### Crystals of two elements: screening by density

The density of 13 crystals of two elements is calculated one candidate at a time, with PET-MAD-S 1.6 in UPET, until one comes within 0.500 g/cm³ of 10.379 g/cm³.

The candidates and their known mean atomic mass are listed below.

| candidate | mean atomic mass (u) |
|---|---|
| CdAu4 (R-3m) | 180.06 |
| TaAg3 (Cu3Au type) | 126.14 |
| BiO2 (fluorite) | 80.33 |
| Rb3Bi (P6_3/mmc) | 116.35 |
| Ag2O (CdI2 type) | 77.25 |
| NbMo3 (Immm) | 95.19 |
| TaC (WC type) | 96.48 |
| Zn3O4 (Fd-3m) | 37.16 |
| Ta3Nb2 (I4/mmm) | 145.73 |
| Au3Pd (Pmmn) | 174.33 |
| TaMo (P4/mmm) | 138.45 |
| MgF2 (rutile) | 20.77 |
| HfS (rock salt) | 105.28 |

The choice was guided by a trend found in earlier results for crystals of two elements: where the mean atomic mass is higher, the density is mostly higher as well.

The first calculation, for BiO2, yields a density of 9.826 g/cm³.

The result lies below the target, so NbMo3, whose mean atomic mass is higher at 95.19 u, is calculated next. It yields 9.720 g/cm³.

NbMo3 does not follow the rule of thumb, as its result lies further from the target. Factors other than the mean atomic mass thus contribute. The search proceeds. Since the result is too low, HfS is chosen next for its higher mean atomic mass of 105.28 u. Its calculated value is 10.352 g/cm³.

This crystal is therefore the one sought.